## Matching a target bulk modulus among crystals that contain gallium

The task is to find, among 13 crystals that contain gallium, one with a bulk modulus of 39.58 GPa ± 6.00 GPa. Candidates are calculated one by one with PET-OMat-S in UPET 0.3.1.

The table below gives the mean nearest-neighbour distance of each candidate, taken from earlier calculations.

```
candidate            mean nearest-neighbour distance (Å)
GaB5P6 (P31m)                                     2.0060
Ga2In2BiP3 (Cm)                                   2.4944
SrLi2Ga2 (I4/mmm)                                 2.7306
GaIn2SbAsP (Pc)                                   2.5739
Hf4GaN3 (P6_3/mmc)                                2.3310
Al2Ga2Sb3As (C2)                                  2.5807
GaCuHg2Se4 (I-4)                                  2.5068
Ga3SbAsP (Cm)                                     2.4621
GaAgHg2Se2S2 (Fmm2)                               2.4652
Sc3AlGa4S12 (R3)                                  2.4066
Nb2GaC (P6_3/mmc)                                 2.3592
Ga2InAsP2 (Cc)                                    2.4396
ScAl4Ga3N8 (R-3m)                                 2.0733
```

Earlier results for crystals that contain gallium show that a larger mean nearest-neighbour distance mostly goes with a lower bulk modulus. This guides the choice among the candidates.

1. The search starts with Ga3SbAsP, whose bulk modulus is 56.22 GPa.
2. That is too high. The next candidate has a larger mean nearest-neighbour distance. It is GaCuHg2Se4, at 2.5068 Å, and it gives 50.13 GPa.
3. By a straight line through the last two results, the target lies near a mean nearest-neighbour distance of 2.5842 Å. Al2Ga2Sb3As comes closest among the rest (2.5807 Å) and gives 49.68 GPa.
4. The result is above the target, so a crystal with a larger mean nearest-neighbour distance comes next. This is SrLi2Ga2, with 2.7306 Å. Its result is 32.26 GPa.

After four runs, the search stops here. The wanted crystal should have a mean nearest-neighbour distance from 2.5807 Å to 2.7306 Å. This follows from the results so far and the search rule. No remaining candidate lies in that window. The closest result was for SrLi2Ga2, with 32.26 GPa.